Finding the strain along [100] under uniaxial stress that gives W2Mo2Te5S3 (Pm) a chosen minimum direct gap

The target is a minimum direct gap of 1.00 eV for W2Mo2Te5S3 (Pm), within 0.01 eV. The setting to vary is the strain along [100] under uniaxial stress. Each run uses r2SCAN in GPAW. The geometry of each crystal was first relaxed with r2SCAN+D3(BJ). Only the following settings can be computed: -1.5, -0.75, 0, +0.75 and +1.5 %.

The first run is at 0 %. It gives 0.93 eV. The value lies below the target. The direction is not yet known. So we try +0.75 %, which gives 0.89 eV. A straight line through the last two runs reaches the target at about -1.31 %. The nearest available setting is -1.5 %. It gives 1.00 eV. The result is close enough to 1.00 eV. No further run is needed.